Among 14 boron-doped crystals that contain nitrogen, one is to be found whose substitution energy equals 1.2 eV within a tolerance of 0.1 eV. The candidates are calculated one after another, with r2SCAN in the unnamed plane-wave code. Earlier calculations provide the change in volume per atom for every candidate, as given in the following table.

```
candidate	crystal structure	defect	change in volume (%)
Zr3InN2	P6_3/mmc	B-doped, cell of 36 atoms	1.325
Hf2CN	C2/m	B-doped, cell of 32 atoms	0.704
Nb5C2N3	P-6m2	B-doped, cell of 40 atoms	0.577
Ti4C3N	R-3m	B-doped, cell of 32 atoms	1.061
ZrTi4N5	R-3m	B-doped, cell of 40 atoms	0.847
ZnGeN2	Pna2_1	B-doped, cell of 32 atoms	-3.587
Co3CuN	Pm-3m	B-doped, cell of 40 atoms	0.801
GeN2	Pa-3	B-doped, cell of 24 atoms	3.136
NbMo3C2N2	P3m1	B-doped, cell of 32 atoms	0.590
GaN	zinc blende	B-doped, cell of 32 atoms	-3.648
Ti2N	I4_1/amd	B-doped, cell of 30 atoms	1.455
WN	WC type	B-doped, cell of 36 atoms	0.442
V3GeN	Cmcm	B-doped, cell of 30 atoms	0.565
Zr4HfC2N3	Cm	B-doped, cell of 30 atoms	0.764
```

Earlier results for boron-doped crystals that contain nitrogen show that those with a larger change in volume per atom mostly have a higher substitution energy. This is used to guide the choice of the next candidate.

The first candidate is B-doped GeN2, and its substitution energy is found to be 1.9 eV.

The value lies above the target. A candidate with a smaller change in volume per atom is therefore needed, and B-doped Ti2N, with 1.455 %, is calculated, giving 3.5 eV.

For B-doped Ti2N, the value departs from the target instead of approaching it, which shows that the change in volume per atom is not the only factor. The search goes on. A value above the target calls for a crystal with a smaller change in volume per atom. The choice falls on B-doped ZnGeN2 (−3.587 %), which yields 1.2 eV.

Since the target of 1.2 eV is met within the tolerance, this crystal is taken as the answer.